Crystals of space group I-42d: a search by Debye temperature

Among 11 crystals of space group I-42d, we want one whose Debye temperature comes to 742 K, within 10 K. The calculations use PET-OMAD-S in UPET 0.3.1, one candidate at a time. For every candidate, the mean atomic mass is known in advance:

```
candidate  mean atomic mass (u)
InCuSe2                   84.08
GaCuTe2                   97.12
LiInS2                    46.47
GaCuSe2                   72.80
ZnBi2S4                   87.37
TlCuSe2                  106.47
CuBS2                     34.62
ZnGeAs2                   71.96
Si2BP                     24.49
CdGeAs2                   83.72
AlCuSe2                   62.12
```

For crystals of space group I-42d, a higher mean atomic mass mostly goes with a lower Debye temperature, as earlier results show. That helps us decide which candidate to try.

First we calculate ZnGeAs2 and get a Debye temperature of 309 K. To bring the value up, we go to a crystal with a lower mean atomic mass: Si2BP, at 24.49 u. This gives 743 K. So this is the crystal we were looking for, and the search stops here after two runs.